The question was which biaxial strain in the (100) plane brings the mean nearest-neighbour distance of GaCuSeS (Cc) to 2.333 Å, give or take 0.002 Å. I answered it with AM05+U runs in VASP. Keep in mind that the settings are limited to -2.4, -1.2, 0, +1.2 and +2.4 %.

I began with a run at 0 %. It came out at 2.313 Å.

We are too low at this point. It is known that stretching a crystal usually moves its atoms apart. That points to +1.2 %, which gives 2.326 Å.

Drawing a straight line through the last two points gives about +1.8 %. The closest I could run was +2.4 %, which gave 2.333 Å.

This lies within the tolerance of the target. The search took three runs.